### Choosing the biaxial strain in the (010) plane that gives Ge2Bi2Te5 (Cm) its target minimum direct gap

Find the biaxial strain in the (010) plane that brings the minimum direct gap of Ge2Bi2Te5 (Cm) to 0.318 eV within 0.003 eV. Calculations use optB88-vdW in CP2K. Restrict the search to 0, +1, +2 and +3 %, since these are the only settings at which runs can be carried out.

At 0 % the result is 0.311 eV. Since the first run was already at an end of the range and came out too low, all remaining settings lie on one side. +2 % is next and gives 0.386 eV.

With the target between the values at 0 % and +2 %, we take +1 % and find 0.318 eV. This is within the tolerance of the target, so the search ends here.